To find the biaxial strain in the (010) plane at which Zn6Cd2SeS7 (Cm) has a mean nearest-neighbour distance of 2.360 Å within 0.001 Å, runs at several settings are calculated with PET-MAD-S 1.6 in UPET. Calculations are available only at -0.75, 0, +0.75 and +1.5 %.

Starting at 0 %, the result is 2.367 Å. The value found up to this point is too high. Stretching a crystal usually moves its atoms apart, so the search moves to −0.75 %, where the result is 2.360 Å. That is close enough to the target of 2.360 Å, and the search stops here.